Aim: find the share of S replaced by Sb at which Cu2TeS (P4mm) has a lattice parameter c of 5.5132 Å, within 0.0100 Å. Method: PBE+D3(BJ), run in the unnamed plane-wave code. The available settings are 0, 6.25, 12.5 and 25 %, and no others.

Starting at 0 %, the value comes out at 5.4136 Å.

The first run used the setting at one end of the range, and its value was too low. Only settings on one side remain, so 12.5 % is next. It gives 5.5087 Å. The result is within the tolerance. The search is complete after two runs.